Cs4TaBiF12 (P-3m1): volume per atom as controlled by strain along [1-100] under uniaxial stress

Target: a volume per atom of 22.24 Å³ ± 0.01 Å³ for Cs4TaBiF12 (P-3m1). The setting varied is strain along [1-100] under uniaxial stress, and each run is a SevenNet-0+D3(BJ) calculation in SevenNet 0.13.0. The available settings are limited to -3, -2, -1 and 0 %.

Starting at 0 %, the value obtained is 22.49 Å³. The value so far is too high. Since stretching a crystal usually gives it more volume, the next run used -1 %, which gave 22.41 Å³.

A straight line through the last two runs reaches the target at about -3.1 %. The nearest available setting is -3 %, which gives 22.24 Å³. This is within the tolerance of the target, so the search ends here.